The strain along [010] under uniaxial stress at which HfTiGe2 (Cmmm) reaches a target volume per atom

This section records a search for the strain along [010] under uniaxial stress that brings the volume per atom of HfTiGe2 (Cmmm) to 17.704 Å³, with a tolerance of 0.030 Å³. All runs use PBE in VASP. Calculations are available only at the following settings: -1.5, 0, +1.5 and +3 %.

The first setting tried is +3 %, and the value there is 17.935 Å³.
It is known that stretching a crystal usually gives it more volume. With the current value too high, the next run therefore uses 0 % and returns 17.625 Å³.
With the target bracketed by 0 % and +3 %, the next setting is +1.5 %, which lies between them. The value there is 17.775 Å³.
No setting meets the tolerance. The neighbouring settings 0 % and +1.5 % give results on either side of the target of 17.704 Å³, but neither is close enough. The nearer is +1.5 %, at 17.775 Å³, and linear interpolation between the two places the target at about +0.8 %.